We search for the biaxial strain in the (001) plane that brings the density of ZnSnTeSe (Pm) to 5.421 g/cm³, with a tolerance of 0.020 g/cm³. Each run uses PET-OMat-S in UPET. The calculations can be set up for the following settings and no others: -3, -2, -1 and 0 %.

We start at 0 % and obtain 5.215 g/cm³. The value so far is too low. Since stretching a crystal usually lowers its density, the next run uses -2 %. It gives 5.417 g/cm³. The value is close enough to the target, so the search ends after two runs.